## Tuning the minimum direct gap of PtS2 (CdI2 type) by biaxial strain in the (0001) plane

For PtS2 (CdI2 type), the biaxial strain in the (0001) plane is sought that gives a minimum direct gap of 1.17 eV to within 0.01 eV. Each setting is evaluated with r2SCAN in Quantum ESPRESSO. Before these calculations, all structures had been relaxed using rev-vdW-DF2. Calculations are available only at -3.6, -2.4, -1.2 and 0 %, so the question can be answered only for these settings.

The search begins at 0 %, where the result is 0.89 eV. Because the opening run at the extreme end of the range already produced a value below the target, the search could move in one direction only. At -1.2 % the result was 0.96 eV. The last step moved in the right direction but not far enough. A run further on, at -2.4 %, gives 1.04 eV. From a straight line through the latest two points, the target is expected at about -4.3 %. The next run therefore uses -3.6 %, the closest available setting, and yields 1.17 eV. With this value inside the tolerance, no further runs are needed.